To find a crystal with a band gap of 0.75 eV (tolerance 0.10 eV) among 12 crystals that contain scandium, we calculated candidates individually with PBEsol in VASP 6.6.1. Values of the volume per atom from earlier calculations are available for all candidates and are collected in the table below.

<table>
<tr><th>candidate</th><th>structure</th><th>volume per atom (Å³)</th></tr>
<tr><td>LaScB2O6</td><td>R-3</td><td>11.685</td></tr>
<tr><td>Y3Sc3Ta2O14</td><td>C2</td><td>12.330</td></tr>
<tr><td>K2Sc2TeSO2</td><td>Pmm2</td><td>25.258</td></tr>
<tr><td>Sc3PbS4</td><td>Pm-3m</td><td>19.367</td></tr>
<tr><td>Sc2O3</td><td>Fdd2</td><td>10.980</td></tr>
<tr><td>Y2Sc2AlGaN6</td><td>C2</td><td>11.617</td></tr>
<tr><td>ScAgS2</td><td>R3m</td><td>20.056</td></tr>
<tr><td>LaScFe4</td><td>F-43m</td><td>14.854</td></tr>
<tr><td>ScCoTe</td><td>P4/nmm</td><td>19.670</td></tr>
<tr><td>ScHfCu2</td><td>P4/mmm</td><td>16.481</td></tr>
<tr><td>Sc3InB2N6</td><td>C2</td><td>12.419</td></tr>
<tr><td>Sc2GaInN4</td><td>C2/m</td><td>11.120</td></tr>
</table>

For crystals that contain scandium, earlier results indicate that the band gap is mostly smaller where the volume per atom is larger. This served as a guide in the search.

Starting with LaScFe4, we obtain a band gap of 0.00 eV.

The result falls short of the target. Moving to a smaller volume per atom, we calculated Sc3InB2N6 (12.419 Å³) and obtained 0.68 eV.

Accordingly, this is the crystal being sought, found after two runs.